### Searching crystals of three elements for a target longitudinal speed of sound

The task is to find, among 11 crystals of three elements, one with a longitudinal speed of sound of 5.270 km/s (within 0.100 km/s). Candidates are calculated one by one using SevenNet-0 in SevenNet 0.13.0. Here is the volume per atom of each candidate, from earlier calculations.

```
candidate         structure  volume per atom (Å³)
NiRuSi4                R-3m                14.306
NaNiF3     cubic perovskite                12.773
Ga3InSb4               Amm2                31.657
Zr2InC             P6_3/mmc                18.580
MgZn4O5                 R3m                12.389
HfTiN2                 Pmmn                10.728
CsNaF2                 R-3m                20.154
Nb3MoN4               P-6m2                10.809
MgCu3O4                P3m1                11.795
Zr3HfMn8               P3m1                14.373
ZrHf3O8                  P1                11.773
```

For crystals of three elements, the volume per atom and the longitudinal speed of sound have mostly moved in opposite directions in earlier results. So we pick candidates with that in mind.

We start with CsNaF2 and get 3.119 km/s. Since the result is too low, we turn to HfTiN2, which has a smaller volume per atom (10.728 Å³). It gives 6.663 km/s. Drawing a straight line through the last two results, the target should lie near a volume per atom of 14.433 Å³. The closest remaining candidate is Zr3HfMn8 (14.373 Å³), which gave 4.711 km/s. By a linear estimate, the target needs a volume per atom of about 13.329 Å³. Among the remaining crystals, NaNiF3 is closest at 12.773 Å³. Its result is 5.737 km/s. The linear estimate is a volume per atom of about 13.501 Å³. NiRuSi4, whose volume per atom is 14.306 Å³, comes nearest and gives 5.245 km/s. This is the one. No further candidates are needed.